Among 10 crystals of space group Fm-3m, the aim is to find one with a band gap of 2.33 eV, within 0.20 eV, by calculating the band gap with r2SCAN in the unnamed plane-wave code for one candidate after another. Earlier calculations provide the formation energy for every candidate, as collected in the following table.

| candidate | formation energy (eV/atom) |
|---|---|
| Zn2Ni6C | −0.18 |
| Sr2HfGeO6 | −3.08 |
| Rb2ZrCl6 | −2.29 |
| Ba2ZrTiO6 | −3.51 |
| InAu6Sn | −0.03 |
| MnPt6O8 | 0.00 |
| SrCaTi2O6 | −3.42 |
| K3MoBr6 | −1.56 |
| Sr2MgReS6 | −1.20 |
| Mg2Sc6C | −0.27 |

The choice is guided by earlier results for crystals of space group Fm-3m: in these, a higher formation energy mostly comes with a smaller band gap.

Calculated first, Zn2Ni6C gives 0.00 eV. Since the result is too low, the next candidate has a lower formation energy. This is K3MoBr6, at −1.56 eV/atom, and it gives 2.39 eV. Since this is within the tolerance of the target value, this crystal is the one that was looked for, found after two runs.